Among 10 crystals of space group P-62m, one with a Young's modulus of 140.90 GPa, within 20.00 GPa, is sought. The Young's modulus is calculated for one candidate after another with PET-MAD-S 1.6 in UPET.

Values of the volume per atom, obtained in earlier calculations, are given for each candidate in the following table.

<table>
<tr><th>candidate</th><th>volume per atom (Å³)</th></tr>
<tr><td>NaScAg2As2</td><td>19.8</td></tr>
<tr><td>Hf3TiMo2N6</td><td>10.5</td></tr>
<tr><td>Hf3Ti2MoN6</td><td>10.5</td></tr>
<tr><td>Ca3Ag3SbP2</td><td>21.6</td></tr>
<tr><td>CaMgCuS3</td><td>20.7</td></tr>
<tr><td>Y3Ag3SiPb2</td><td>23.0</td></tr>
<tr><td>TaP</td><td>18.0</td></tr>
<tr><td>Ta2WN3</td><td>11.2</td></tr>
<tr><td>TaNb4VN6</td><td>10.6</td></tr>
<tr><td>Li5Zn</td><td>17.5</td></tr>
</table>

The choice is guided by earlier results for crystals of space group P-62m, in which those with a larger volume per atom mostly have a lower Young's modulus. Ta2WN3 is calculated first and yields 439.64 GPa. Since the target has been exceeded, NaScAg2As2 is chosen for its larger volume per atom of 19.8 Å³, and it gives 77.78 GPa. A volume per atom of about 18.3 Å³ is estimated for the target by a straight line through the last two points. TaP, with 18.0 Å³, comes nearest and yields 137.36 GPa. The crystal sought is thus found after three runs.